**Finding the share of S replaced by Se that gives Tl3AsS3 (R3m) a chosen mean nearest-neighbour distance**

The task is to find the share of S replaced by Se at which Tl3AsS3 (R3m) has a mean nearest-neighbour distance of 2.7289 Å, give or take 0.0070 Å. We use r2SCAN in the unnamed code and try one setting after another. Only 0, 33.3, 66.7 and 100 % are available as settings for the runs, and any answer must be chosen from among them.

Our first calculation, at 0 %, yields 2.5956 Å. Since the first run sat at the edge of the available settings and its value was too low, all remaining candidates lie on one side. Of these, 66.7 % comes next, and it gives 2.6456 Å. Since the direction was right but the distance too small, the next run is at 100 %, which yields 2.7315 Å. That result is close enough to the target, 2.7289 Å, and the search ends after three runs.

For reference, here are all of these runs again, in the order they were made.

```
share replaced (%)  mean nearest-neighbour distance (Å)
0                                                2.5956
66.7                                             2.6456
100                                              2.7315
```